Search among crystals that contain gallium for a target band gap

A crystal with a band gap of 0.32 eV, to within 0.07 eV, is to be found among 10 crystals that contain gallium. Each candidate is calculated in turn with PBE in GPAW. The structures used here were obtained beforehand by relaxation with PBE+D3(BJ).

Known values of the mean atomic mass for the candidates are given in the following table.

```
candidate,structure,mean atomic mass (u)
GaS,P6_3/mmc,51
ScGaO3,P3m1,33
Ga3InSe2S2,Pm,68
GaAuCl4,C2/m,68
GaSbAs2,P3m1,85
GaInSe2,R3m,86
LiGaCl4,C2/m,36
Ta2GaBiSe8,P2,106
NbGaSe2S2,P3m1,64
Ga3InSe3S,P3m1,74
```

For crystals that contain gallium, earlier results indicate that the band gap mostly falls as the mean atomic mass rises. Candidates were therefore chosen on this basis.

1. Ta2GaBiSe8 is calculated first. A band gap of 0.00 eV is obtained.
2. The last value lies below the target. Moving to a lower mean atomic mass, GaInSe2 (86 u) is calculated, and 0.34 eV is obtained.

The target of 0.32 eV is matched within the tolerance by this crystal, and the search was closed after two runs.